**Picking a crystal from crystals that contain scandium to match a set bulk modulus**

I want to find, among 8 crystals that contain scandium, one with a bulk modulus of 184.3 GPa within 5.0 GPa. Each candidate is calculated separately with PET-OMat-S in UPET. For each candidate I already know the formation energy from earlier calculations:

```
candidate     structure  formation energy (eV/atom)
Sc2FeSe4         spinel                      −1.193
LaScCrGa6         F-43m                      −0.389
Sc4Al3N7           C2/m                      −1.589
Y2Sc2GaN5           R3m                      −1.440
ScNbSn2          Pmn2_1                      −0.205
ScHfGaAu          F-43m                      −0.504
KScAl2Au2            Cm                      −0.262
Sc2Al2GaInN6         Cm                      −1.062
```

Earlier results for crystals that contain scandium show that those with a higher formation energy mostly have a lower bulk modulus. I use this to choose the next candidate.

First I calculate ScNbSn2: 91.4 GPa. To bring the value up I need a lower formation energy, so I calculate Sc2Al2GaInN6 (−1.062 eV/atom) and find 151.1 GPa. Linear estimate: a formation energy of about −1.539 eV/atom. Among the remaining crystals Sc4Al3N7 is closest, with −1.589 eV/atom, and I find 206.0 GPa. A linear estimate from the last two results gives a formation energy of about −1.381 eV/atom. The closest remaining candidate is Y2Sc2GaN5 (−1.440 eV/atom), which yields 174.0 GPa. After four runs, the results and the rule that guided the search place the wanted crystal at a formation energy between −1.589 eV/atom and −1.440 eV/atom. None of the candidates I have not yet tried has a formation energy in that range, so the search ends without a match. The closest result I obtained was that of Y2Sc2GaN5, at 174.0 GPa.